We want to find the share of Mo replaced by W at which NbMo3Se8 (Pmm2) has a density of 7.565 g/cm³, give or take 0.090 g/cm³. To find it, we run PBE+D3(BJ) calculations in VASP. The available settings are limited to 0, 33.3, 66.7 and 100 %.

The first calculation is done at 66.7 %. It comes out at 8.191 g/cm³.

Since the value is too high and one run shows no direction, we add a run at 100 %. It comes out at 8.785 g/cm³.

A straight line through the last two runs reaches the target at about 32 %. The nearest setting available is 33.3 %, which gives 7.608 g/cm³.

That is within the tolerance, so the search ends here.